Target density search across crystals of space group Pm

Which of 11 crystals of space group Pm reaches a density of 3.91 g/cm³, within 0.20 g/cm³? We compute candidates one by one using PBE in VASP. Each candidate comes with a known mean atomic mass, as follows:

| candidate | mean atomic mass (u) |
|---|---|
| Al3InSb4 | 85.4 |
| Al3S4I | 42.0 |
| GaAl3As4 | 56.3 |
| BiTe | 168.3 |
| LiCl | 21.2 |
| RuSi6 | 38.5 |
| AlGa3N2 | 44.0 |
| MgSi3N | 24.5 |
| Ga5InP6 | 54.1 |
| AlNi | 42.8 |
| SnPb2O3 | 96.9 |

Within crystals of space group Pm, earlier results show that a higher mean atomic mass mostly means a higher density. The search relies on this rule for these crystals only.

We start with SnPb2O3 and get 7.43 g/cm³. Above target, so a lower mean atomic mass is next: LiCl (21.2 u) gives 2.06 g/cm³. We fit a straight line to the last two results and find a mean atomic mass of about 47.3 u. Among the rest, AlGa3N2 (44.0 u) is nearest. It gives 5.13 g/cm³. The linear estimate from the last two results points to a mean atomic mass near 34.9 u. The closest remaining candidate is RuSi6, at 38.5 u. Result: 3.84 g/cm³. That settles it. This crystal is the one sought, found after four runs.